For Zn5Se2S3 (R3m), which pressure gives a minimum direct gap of 1.65 eV? Within 0.01 eV is close enough. Calculations with PBE in VASP 6.6.1 will tell. Before these calculations, each crystal structure had been relaxed with PBEsol. Calculations can be run at 0, 1, 2 and 3 GPa, and at no other setting.

At 0 GPa, the starting point, the value is 1.60 eV. The first setting was the outermost one available. Its value was too low. So the remaining choices all lie on one side. We try 2 GPa next and obtain 1.70 eV. From the last two runs, a linear estimate gives roughly 1.0 GPa. The closest setting we can use is 1 GPa. There the value is 1.65 eV. That is close enough to 1.65 eV. The search stops after three runs.